Target: a maximum gap near the Fermi level of 3.419 eV, within 0.100 eV, among 12 point defects in crystals that contain nitrogen. Each candidate is calculated separately with r2SCAN in VASP. For each candidate, the distance to the site's neighbours from earlier calculations is as follows.

| candidate | crystal structure | defect | mean distance to neighbours (Å) |
|---|---|---|---|
| Al3BN4 | P-42m | Si-doped, +2.4% biaxial strain in the (001) plane, cell of 32 atoms | 1.7398 |
| Sc4InN5 | R-3m | C-doped, cell of 30 atoms | 2.2827 |
| Mg3WN4 | Pmn2_1 | V-doped, cell of 32 atoms | 1.8130 |
| CuCSN | R3m | 12.5% Co | 1.8925 |
| YN | rock salt | Se-doped, cell of 54 atoms | 2.6595 |
| ScAlInN3 | P3m1 | Hg-doped, cell of 36 atoms | 2.2514 |
| Zr3Ge3N8 | C2 | Ga-doped, cell of 28 atoms | 2.0185 |
| ZnN2O6 | Pa-3 | Si-doped, cell of 36 atoms | 1.5559 |
| GaIn5N6 | P31m | Zn-doped, cell of 36 atoms | 2.0902 |
| GaInN2 | P3m1 | Hg-doped, cell of 36 atoms | 2.2395 |
| AlBPN | P3m1 | Ge-doped, cell of 36 atoms | 1.9449 |
| InN | wurtzite | Al-doped, cell of 36 atoms | 1.9333 |

Among point defects in crystals that contain nitrogen, a larger distance to the site's neighbours has mostly gone with a smaller maximum gap near the Fermi level in earlier results, so the search uses that as a guide.

1. The first run is for Se-doped YN: 0.605 eV.
2. That's too low, so next is a crystal with a smaller distance to the site's neighbours: Ge-doped AlBPN, at 1.9449 Å. It gives 1.518 eV.
3. The result is below the target, so the next candidate should have a smaller distance to the site's neighbours. Si-doped ZnN2O6 has 1.5559 Å and comes out at 3.391 eV.

This result fits, so this crystal is the answer and the search ends.